We want the biaxial strain in the (100) plane that brings the strain normal to the plane of PdRuGe2 (Pmn2_1) to −1.59 %, to within 0.20 %. Calculations with r2SCAN in GPAW 26.7.0 are used to find it. Calculations are available only at the following settings: -1.5, -0.75, +0.75 and +1.5 %.

A first run at +0.75 % yields −0.78 %. The current value is too high. Since a crystal that is stretched in a plane usually gets thinner across it, the next setting has to lie on the side that corrects this, which is +1.5 %. It gives −1.51 %. That is close enough to −1.59 % to fall within the tolerance, and the search stops after two runs.